**Finding the pressure that gives Si2GeC (P-6m2) its wanted density**

Calculations with rev-vdW-DF2 in VASP tell us at which pressure the density of Si2GeC (P-6m2) equals 3.941 g/cm³ within 0.050 g/cm³. Only the settings 0, 2, 4 and 8 GPa are available for a run, and the search stays within them.

We start at 0 GPa and obtain 2.768 g/cm³.

At this point the value is too low. The next run uses 2 GPa, because pressure raises the density, and it gives 3.116 g/cm³.

From a straight line through the last two points, the target lies at about 6.7 GPa. The nearest setting, 8 GPa, gives 4.064 g/cm³.

Between 2 GPa and 8 GPa the value crosses the target, so we calculate at 4 GPa next and find 3.931 g/cm³.

The search ends after four runs, at 4 GPa, where the value of 3.931 g/cm³ meets the target of 3.941 g/cm³.